**The strain along [11-20] under uniaxial stress at which PdTe2 (CdI2 type) attains a prescribed volume per atom**

For PdTe2 (CdI2 type), the strain along [11-20] under uniaxial stress is sought at which the volume per atom equals 24.80 Å³ within a tolerance of 0.02 Å³. The calculations use r2SCAN in the unnamed code. At settings other than -4.5, -3, -1.5 and 0 %, no runs could be done.

At 0 %, the first calculation yields 25.11 Å³. The current result is too high, and stretching a crystal usually gives it more volume. This fixes the side on which the next setting is chosen. At −3 % the calculation gives 24.91 Å³. By a linear estimate based on the last two runs, the target lies at about −4.6 %. The next run is therefore at −4.5 %, with the result 24.80 Å³. The result therefore agrees with the target of 24.80 Å³ within the tolerance, and no further run is needed.

The runs are summarized below in the order in which they were performed.

```
strain (%)  volume per atom (Å³)
0                          25.11
−3                         24.91
−4.5                       24.80
```